For Li2AuSn (F-43m), the Fermi velocity depends on pressure. Which value gives 11.175 ×10⁵ m/s, within 0.020 ×10⁵ m/s? PBEsol+D3(BJ) calculations in VASP decide. For this search, the available settings are 0, 1.5, 3, 4.5 and 6 GPa. Values in between cannot be calculated.

First try: 6 GPa. This gives 11.351 ×10⁵ m/s.

Because the first run sat at the end of the range and came out too high, only one side can be searched. 3 GPa is tried next. It yields 11.173 ×10⁵ m/s. It meets the tolerance. In total the search took two runs.